Matching a required maximum gap near the Fermi level across boron-doped crystals that contain germanium

Which of the 10 boron-doped crystals that contain germanium has a maximum gap near the Fermi level of 0.76 eV, within 0.10 eV? To answer this, candidates were calculated one after another with r2SCAN in the unnamed code. Values of distance to the site's neighbours for each candidate, taken from earlier calculations, are listed below.

| candidate | crystal structure | defect | mean distance to neighbours (Å) |
|---|---|---|---|
| Si7Ge | Pm | B-doped, cell of 32 atoms | 2.08 |
| Ag2GeS3 | Cmc2_1 | B-doped, cell of 36 atoms | 1.95 |
| Th2SiGeO8 | I-4m2 | B-doped, cell of 48 atoms | 1.49 |
| Ge3C5 | P-43m | B-doped, cell of 64 atoms | 1.74 |
| GeC | P3m1 | B-doped, cell of 40 atoms | 2.01 |
| ZnAg2GeSe4 | I-4 | B-doped, cell of 40 atoms | 2.08 |
| Mg2GeO4 | spinel | B-doped, cell of 56 atoms | 1.53 |
| ZnGeN2 | Pna2_1 | B-doped, cell of 32 atoms | 1.62 |
| Si7Ge3 | Cm | B-doped, cell of 30 atoms | 2.08 |
| SiGe | P2_1 | B-doped, cell of 32 atoms | 2.11 |

In previous work on boron-doped crystals that contain germanium, crystals with a larger distance to the site's neighbours were found for the most part to have a smaller maximum gap near the Fermi level. This observation informed the order in which candidates were examined.

1. The search started with B-doped Ge3C5, yielding 1.39 eV.
2. The result lies above the target. The next candidate, B-doped Ag2GeS3, has a larger distance to the site's neighbours (1.95 Å) and gave 0.99 eV.
3. With the result above the target, the search moved to B-doped GeC, whose distance to the site's neighbours is larger at 2.01 Å, and obtained 1.81 eV.
4. The result for B-doped GeC moved away from the target, contrary to the rule of thumb, which indicates that the distance to the site's neighbours is not the only factor. The search was nevertheless continued. To lower the value, a candidate with a larger distance to the site's neighbours was selected. B-doped SiGe, with 2.11 Å, gave 0.60 eV.
5. With the result below the target, the search moved to B-doped ZnAg2GeSe4, whose distance to the site's neighbours is smaller at 2.08 Å, and obtained 0.81 eV.

As the value lies within the tolerance, this is the crystal sought, found after five runs.